The task is to find the thickness of a film with (110) faces at which ZnS (zinc blende) has a band gap of 2.480 eV, within 0.030 eV. Each trial is a PBEsol calculation in GPAW. Runs are available at 3.8, 7.6, 11.4 and 15.2 Å only, so the answer must be sought among these settings.

Starting at 15.2 Å, the result is 2.283 eV. With the first run made at a limit of the range and its value too low, settings on only one side are left for consideration. 11.4 Å is selected next. The result is 2.348 eV. Since the last step helped without reaching the target, we carry on to 7.6 Å and find 2.465 eV. We are within the tolerance, so the search is complete.